We look for the thickness of a film with (001) faces that brings the ionisation energy of MgSiO3 (C2/m) to 6.142 eV, to within 0.020 eV, with PBEsol calculations run in VASP. No setting other than 5.5, 11, 16.5 and 22.1 Å can be run.

At 5.5 Å, the first result is 6.455 eV.

The first run used an end setting of the range and its result was too high, so only settings on one side remain. The next is 11 Å, which gives 6.131 eV. That meets the target 6.142 eV within the tolerance. Search complete after two runs.